**Screening crystals that contain germanium by minimum direct gap**

The task is to find, among 13 crystals that contain germanium, one with a minimum direct gap of 5.3 eV within 0.2 eV. Candidates are calculated one after another using mBJ in VASP. Each crystal structure was first relaxed with r2SCAN, and the calculations were then performed on the relaxed structures. We already know the mean atomic mass of all the candidates. The values are listed below.

```
candidate           mean atomic mass (u)
Mg3CdSi2Ge2N8 (P1)                    31
ZrTiGe2O8 (P2)                        34
ZrHf2GeO8 (Cm)                        54
HfSi2GeO8 (Pmmm)                      36
Si7Ge4Sn (Cm)                         50
Si5Ge3 (Cm)                           45
MgGeO3 (R-3c)                         29
ZrTiGe2O6 (Pmm2)                      38
ZrGe3O8 (C2/m)                        36
Ge3PbO8 (C2/m)                        46
HfSiGeO6 (P2)                         42
Li8GeSnO8 (Amm2)                      21
CdAg2GeSe4 (I-42m)                    90
```

In earlier results for crystals that contain germanium, crystals with a higher mean atomic mass have usually had a smaller minimum direct gap. The search makes use of this trend.

First, Ge3PbO8 is calculated, giving a minimum direct gap of 1.9 eV.

The result is below the target, so we move to a crystal with a lower mean atomic mass. We choose Li8GeSnO8 (21 u), which gives 5.2 eV.

This is the crystal we were looking for, so the search stops here.